# A target volume per atom for BeO (wurtzite): search over the strain along [0001] under uniaxial stress

The volume per atom of BeO (wurtzite) is to be brought to 6.69 Å³, within 0.01 Å³. The required strain along [0001] under uniaxial stress is found by runs with PET-OMAD-S+D3(BJ), done in UPET 0.3.1. Calculations can be carried out at -1.6, -0.8, 0, +0.8 and +1.6 %, and at no other settings.

The first run is made at 0 %. It gives 6.76 Å³. The present value is too high. The side to search is set by a known relation: stretching a crystal usually gives it more volume. Accordingly −0.8 % is used. It yields 6.72 Å³. The last two runs are joined by a straight line. It meets the target at about −1.40 %. At −1.6 %, the nearest setting, 6.69 Å³ is found. The tolerance is met, so no further runs are needed.